The question here is at which strain along [010] under uniaxial stress the volume per atom of Ta2O5 (Cmmm) reaches 13.754 Å³, within 0.010 Å³. Calculations with PET-OMAD-S in UPET are used to answer it. Only the settings -2, -1, 0, +1 and +2 % can be used for the calculations.

A first run at -2 % gives 13.662 Å³. With the result too low, the choice of the next setting follows from the fact that stretching a crystal usually gives it more volume. Running 0 % gives 13.777 Å³.

Because the target lies between the values found at -2 % and 0 %, the setting -1 % in between is tried. It gives 13.720 Å³. The target of 13.754 Å³ falls between the results of neighbouring settings -1 % and 0 %. Neither of these is within the tolerance, and there is no setting in between, so the search stops here. The closer of the two is 0 %, with 13.777 Å³. On a straight line between the two results, 13.754 Å³ would be reached at about -0.4 %.